This search seeks the biaxial strain in the (001) plane for which CoSi2 (fluorite) has a minimum optical phonon frequency of 307.15 cm⁻¹, with a tolerance of 2.00 cm⁻¹. Each run is a PBEsol calculation performed in VASP 6.6.1. Within this study, a crystal can be evaluated at -4.5, -3, -1.5 and 0 % only.

At 0 %, the initial calculation yields 341.49 cm⁻¹. The initial calculation was made at an extreme setting and produced a value above the target. This leaves only settings on one side, and the search proceeds to −3 %, for which the result is 316.70 cm⁻¹. A linear estimate from the two latest runs gives approximately −4.2 %. The nearest available setting is −4.5 %, where the result is 306.51 cm⁻¹. This value satisfies the tolerance, and the search therefore ends.